Among 10 crystals with the Heusler structure, we look for a maximum zone-centre phonon frequency without LO shift of 231.5 cm⁻¹ within 4.0 cm⁻¹. Candidates are run one after another, with PET-OMat-S in UPET.

For each candidate, the volume per atom is known from earlier calculations:

| candidate | volume per atom (Å³) |
|---|---|
| Al2CoAu | 14.060 |
| ScInPt2 | 17.979 |
| Zr2HfIn | 22.250 |
| Al2CoCu | 12.398 |
| Hf2TiMo | 18.979 |
| Co2MoGe | 12.722 |
| Al2CoAg | 13.963 |
| CoNi2Sn | 13.116 |
| MnNi2Hg | 13.978 |
| Ni2AgGe | 13.287 |

Earlier results for crystals with the Heusler structure show that a larger volume per atom mostly goes with a lower maximum zone-centre phonon frequency without LO shift. This guides the choice.

The search begins with Al2CoCu. The result is 312.2 cm⁻¹. Too high. Next is ScInPt2, whose volume per atom is larger, at 17.979 Å³. The result is 203.9 cm⁻¹. This is too low, so we pick a crystal with a smaller volume per atom: Al2CoAu, at 14.060 Å³. It gives 276.4 cm⁻¹. Summary: no hit. Expected volume per atom: between 14.060 Å³ and 17.979 Å³, based on the results and the search rule. Untried candidates in that range: none. Closest result: ScInPt2, with 203.9 cm⁻¹.